This search looked for the biaxial strain in the (0001) plane that gave AlBN2 (R3m) a mean nearest-neighbour distance of 1.6488 Å, within 0.0010 Å. The mean nearest-neighbour distance was calculated with PBEsol, using VASP. We were able to run the calculations at -2, -1, 0, +1 and +2 % and at no other settings.

The first setting tried was 0 %, and the result was 1.6421 Å. At this point the value was too low. From physics, stretching a crystal usually moves its atoms apart. Following this, +1 % was run next and gave 1.6481 Å. This result was close enough to the target of 1.6488 Å, and the search was stopped after two runs.